We're looking among 12 crystals that contain scandium for one with a volume per atom of 13.8 Å³, give or take 0.8 Å³. Each candidate is calculated with rev-vdW-DF2 in VASP, one after the other. The mean atomic mass of every candidate is known in advance, so here it is.

<table>
<tr><th>candidate</th><th>structure</th><th>mean atomic mass (u)</th></tr>
<tr><td>ScGa2B3As6</td><td>P3m1</td><td>55.5</td></tr>
<tr><td>ScN</td><td>rock salt</td><td>29.5</td></tr>
<tr><td>ScSbSe3</td><td>R3m</td><td>80.7</td></tr>
<tr><td>ScBN2</td><td>C2/m</td><td>20.9</td></tr>
<tr><td>Sc2SnTe4</td><td>R3m</td><td>102.7</td></tr>
<tr><td>ScInGe2Te5</td><td>P-3m1</td><td>104.8</td></tr>
<tr><td>ScHO2</td><td>P6_3/mmc</td><td>19.5</td></tr>
<tr><td>ScB2N3</td><td>P6_3/mcm</td><td>18.1</td></tr>
<tr><td>Sc3InN4</td><td>Pmmm</td><td>38.2</td></tr>
<tr><td>LaScO3</td><td>cubic perovskite</td><td>46.4</td></tr>
<tr><td>ScBN2</td><td>P-62m</td><td>20.9</td></tr>
<tr><td>Mg2Sc2Te2S3</td><td>P-3m1</td><td>54.4</td></tr>
</table>

We can lean on what is known for crystals that contain scandium. There, those with a higher mean atomic mass have mostly shown a larger volume per atom, and this guides the choice.

1. Let's begin with ScBN2 (C2/m). Its volume per atom is 9.2 Å³.
2. Since that's too low, we look for a higher mean atomic mass. For LaScO3 the mean atomic mass is 46.4 u, and the result is 13.3 Å³.

So this crystal is the match, and the search ends after two runs.